Using PET-OMAD-S in UPET, we look for the share of Na replaced by Li that brings the mean nearest-neighbour distance of NaH2N (Fddd) to 1.31 Å, allowing a tolerance of 0.01 Å. It should be kept in mind that the calculations were restricted to 0, 25, 50, 75 and 100 %.

At 0 %, the initial run returns 1.38 Å. A value that is too high at the very end of the range leaves only one direction open. The search accordingly moves to 50 %, where the result is 1.34 Å. The change was in the right direction but too small, so we go on to 75 % and obtain 1.31 Å. That result is close enough to the target, so no further runs are needed. In total the search took three runs.